## Search over biaxial strain in the (001) plane for the wanted mean nearest-neighbour distance of TiWO4 (Cmmm)

We want the biaxial strain in the (001) plane at which the mean nearest-neighbour distance of TiWO4 (Cmmm) comes to 1.960 Å, give or take 0.002 Å, and we are finding it with PBE in the unnamed plane-wave code. Only -2.4, -1.2, 0, +1.2 and +2.4 % are open to us as settings for the runs.

At 0 %, the starting point, the result is 1.989 Å. So far the result is too high. Since stretching a crystal usually moves its atoms apart, we moved to -1.2 % next, and that gave 1.974 Å.

From the last two points, a straight line hits the target at roughly -2.3 %. The closest setting on offer is -2.4 %, with a result of 1.961 Å. With that inside the tolerance, we can stop. The search used three runs altogether.